The question here is which of 9 crystals of two elements has a volume per atom of 16.9 Å³, within 0.5 Å³, where the volume per atom is calculated with SevenNet-0+D3(BJ) in SevenNet one candidate at a time.

The following table lists the mean atomic mass of all candidates, which is already available.

```
candidate,mean atomic mass (u)
MoS2 (R3m),53
CdS (rock salt),72
ZrSe2 (P4_2/nmc),83
CaTe (rock salt),84
SiC (P6_3mc),20
TiO2 (C2/m),27
HfO2 (fluorite),70
BaO2 (Pnma),56
CF4 (C2/c),18
```

To pick candidates, we rely on what earlier results for crystals of two elements show: those with a higher mean atomic mass mostly also have a larger volume per atom.

The search begins with CdS, at 20.0 Å³. The target lies below this value. The next crystal should have a lower mean atomic mass, and BaO2, at 56 u, is chosen. Its result is 17.1 Å³. This is the crystal we were looking for, so the search ends here, after two runs.